# Search over pressure for a target mean nearest-neighbour distance of AlHO2 (Pmn2_1)

It is to be determined at which pressure the mean nearest-neighbour distance of AlHO2 (Pmn2_1) is 1.3431 Å, with a tolerance of 0.0010 Å. SCAN calculations in VASP are used for this. The choice of setting is confined to 0, 2.5, 5 and 10 GPa, as runs cannot be performed anywhere else.

A first run was made at 0 GPa, giving 1.3538 Å. With the value so far being too high, the search is moved towards 5 GPa, because pressure usually brings the atoms closer together. This run gives 1.3456 Å. The direction of the last step was correct, but it did not go far enough. At 10 GPa, further on, 1.3386 Å was obtained. No available setting meets the tolerance. The results for the neighbouring settings 5 GPa and 10 GPa enclose the target of 1.3431 Å, and the closer of the two is obtained with 5 GPa, at 1.3456 Å. Linear interpolation between them places the target at about 6.8 GPa.